# Finding the biaxial strain in the (001) plane that gives Mo4SiGe7 (Pm) a chosen volume per atom

At what biaxial strain in the (001) plane does the volume per atom of Mo4SiGe7 (Pm) come to 15.65 Å³, within 0.02 Å³? I answered this with r2SCAN calculations in VASP. The calculations were limited to the settings -0.5, 0, +0.5 and +1 %. Any answer therefore refers to one of these values rather than to a point in between.

The search began with a run at 0 %, giving 15.54 Å³.

It is known that stretching a crystal usually gives it more volume. As the result up to this point was too low, this pointed towards +0.5 %, which gave 15.65 Å³. This lies close enough to the target of 15.65 Å³, and the search was therefore stopped after two runs.